Goal: find, among 11 crystals that contain zirconium, a crystal whose density is 5.26 g/cm³ within 0.10 g/cm³. Calculations use PET-OMAD-S+D3(BJ) in UPET, one candidate at a time. Candidates and their known mean atomic mass:

```
candidate           mean atomic mass (u)
Zr3Si3N8 (C2)                      33.57
Zr3HfPb4S12 (Pm)                   83.28
ZrMoTeO8 (P3m1)                    40.25
ZrTiO4 (I4_1md)                    33.85
ZrHfGe2O8 (Pmmm)                   45.25
ZrHfGa2P4F2 (Imm2)                 57.11
ZrRuN2 (R-3m)                      55.08
ZrHf3Pb4S12 (Pm)                   92.01
ZrHf3O8 (C2/m)                     62.89
ZrO2 (P2_1/c)                      41.07
Sr2ZrTiO6 (Amm2)                   41.03
```

Previous data on crystals that contain zirconium link a higher mean atomic mass to a higher density in most cases, and that steers which candidate comes next.

First candidate: ZrTiO4, with a density of 4.96 g/cm³. With the value too low, ZrMoTeO8 comes next for its higher mean atomic mass of 40.25 u, and it gives 4.04 g/cm³. Moving on, since the result for ZrMoTeO8 went away from the target and does not fit the tendency. The mean atomic mass does not settle everything. With the value too low, ZrRuN2 comes next for its higher mean atomic mass of 55.08 u, and it gives 9.03 g/cm³. A linear estimate from the last two results places the target near a mean atomic mass of 43.88 u. The closest remaining candidate is ZrHfGe2O8 (45.25 u), which gives 6.84 g/cm³. The two most recent results, joined by a straight line, point to a mean atomic mass of roughly 38.16 u. Sr2ZrTiO6, with 41.03 u, is the nearest remaining candidate, and its calculation gave 5.31 g/cm³. Close enough to 5.26 g/cm³. This crystal is the one, found after five runs.